The question is which of 11 crystals of space group Imm2 has a band gap of 0.981 eV, within 0.100 eV. The band gap is calculated with TASK in VASP 6.6.1, one candidate at a time. The geometries come from a prior relaxation with r2SCAN.

The candidates and their known mean atomic masses are as follows.

| candidate | mean atomic mass (u) |
|---|---|
| ZnCdHgSe3 | 103 |
| Na2LiLu3Rh3Sb3 | 104 |
| Ga2Se2S | 66 |
| ZnCdHgTe3 | 127 |
| Ga2InP3 | 58 |
| Al2Se2S | 49 |
| Ga2InAs3 | 80 |
| Ga2S3 | 47 |
| BaSrRu2O6 | 52 |
| GaIn4Bi2P3 | 104 |
| Ga2InN3 | 49 |

For crystals of space group Imm2, earlier results show a smaller band gap mostly in those with a higher mean atomic mass. The search follows this.

1. Ga2InP3 comes first. The calculation gives 2.325 eV.
2. The result is above the target, so I took Ga2InAs3, with a higher mean atomic mass of 80 u. It gives 1.044 eV.

This is the crystal in question. The search is finished after two runs.